We seek the biaxial strain in the (010) plane that brings the minimum direct gap of LiNbO3 (C2/m) to 3.59 eV, within 0.01 eV, using PBEsol calculations in VASP 6.6.1. Structural relaxation was done separately, with PBE. The admissible settings are -2.25, -1.5, -0.75 and 0 %, and no others.

Run 1 (0 %): 3.62 eV. Since the first run already sat at an end of the range and came out too high, every remaining candidate lies on one side of it. Next: -0.75 %. Result: 3.59 eV. This is within the tolerance, and the search ends.